At which thickness of a film with (11-20) faces does the mean nearest-neighbour distance of NaS (P6_3/mmc) reach 2.450 Å, within 0.002 Å? Calculations with r2SCAN in VASP answer this. Only the settings 4.5, 6.7, 8.9 and 11.2 Å are available for a run, and the search stays within them.

At 6.7 Å, the first calculation yields 2.437 Å. We need a second point, because the value is too low and one run does not show the way. At 8.9 Å we get 2.449 Å. This lies within the tolerance, so the search stops after two runs.